## Finding the biaxial strain in the (001) plane that gives GeSn2C (P-4m2) the wanted volume per atom

For GeSn2C (P-4m2), we want the biaxial strain in the (001) plane at which its volume per atom equals 22.296 Å³ within 0.050 Å³. Runs with PBE in GPAW 26.7.0 settle this. Calculations were possible only at -2, -1, 0, +1 and +2 %.

The first run, at +2 %, gives 22.991 Å³. The value so far is too high. Since stretching a crystal usually gives it more volume, the next setting should lie on the side that corrects this, so we try +1 %, which gives 22.753 Å³.

A straight line through the last two runs reaches the target at about -0.9 %. The nearest available setting is -1 %, which gives 22.291 Å³. That is close enough to the target of 22.296 Å³, and the search stops after three runs.